**Finding the pressure that gives AlGa2P3 (Cm) a target lattice parameter a**

The aim of this search is to find the pressure at which the lattice parameter a of AlGa2P3 (Cm) reaches 14.2297 Å, within 0.0100 Å. Each run is an r2SCAN calculation in VASP. The set of settings for which runs can be carried out is fixed to 0, 1, 2, 3 and 4 GPa.

The search starts at 3 GPa, where the result is 14.1763 Å.

The next setting follows from the fact that pressure usually shortens the lattice parameters. Since the value so far is too low, the run is made at 1 GPa, and the result is 14.2725 Å.

A straight line through the last two runs reaches the target at about 1.9 GPa. The nearest available setting is 2 GPa, which gives 14.2232 Å.

With this result inside the tolerance, the workflow stops, having used three runs in total.